For WMoTe4 (P-6m2), the aim is a minimum direct gap of 0.968 eV within 0.020 eV. The biaxial strain in the (0001) plane is varied, and each setting is calculated with SCAN in VASP. The crystal structures used here had been relaxed beforehand with rev-vdW-DF2. The calculations are restricted to the following settings: 0, +1, +2 and +3 %.

The initial setting is 0 %, and it gives 1.006 eV.

With the first run at the extreme setting and its value too high, there is no room to move outward. The search proceeds with +1 % and obtains 0.922 eV. No available setting meets the tolerance. The neighbouring settings 0 % and +1 % give results on either side of the target of 0.968 eV, but neither is close enough. The closer of the two is 0 %, at 1.006 eV. A straight line between the two results reaches the target at about +0.5 %.